Search among films with (11-20) faces for a target surface energy

Target: a surface energy of 2.65 J/m² (within 0.06 J/m²) among 9 films with (11-20) faces. Candidates are calculated one at a time with PET-OMAD-S using UPET 0.3.1.

The table lists the mean nearest-neighbour distance of every candidate, taken from earlier calculations.

| candidate | crystal structure | film | mean nearest-neighbour distance (Å) |
|---|---|---|---|
| PdTe(11-20) | NiAs type | 6.2 Å | 2.666 |
| AlInSbAs(11-20) | P3m1 | 10.8 Å | 2.542 |
| TaS(11-20) | WC type | 4.9 Å | 2.459 |
| NiRuGe4(11-20) | R-3m | 8.1 Å | 2.412 |
| ScInN2(11-20) | R-3m | 14.8 Å | 2.191 |
| CoPdO2(11-20) | R-3m | 5.6 Å | 1.860 |
| ZrWC2(11-20) | P-6m2 | 9.1 Å | 2.134 |
| MgBe2As2(11-20) | P-3m1 | 15.1 Å | 2.346 |
| VAl(11-20) | WC type | 4.1 Å | 2.461 |

The candidates are films with (11-20) faces. Earlier results for films with (11-20) faces indicate that a larger mean nearest-neighbour distance mostly comes with a lower surface energy, and this guides which candidate is tried.

The search begins with VAl(11-20), whose surface energy comes out at 1.94 J/m². Below target, so a smaller mean nearest-neighbour distance is needed. ScInN2(11-20), at 2.191 Å, gives 2.14 J/m². This is too low, so a crystal with a smaller mean nearest-neighbour distance is next: ZrWC2(11-20), with 2.134 Å. It gives 2.67 J/m². With this result the crystal meets the target of 2.65 J/m², after three runs in all.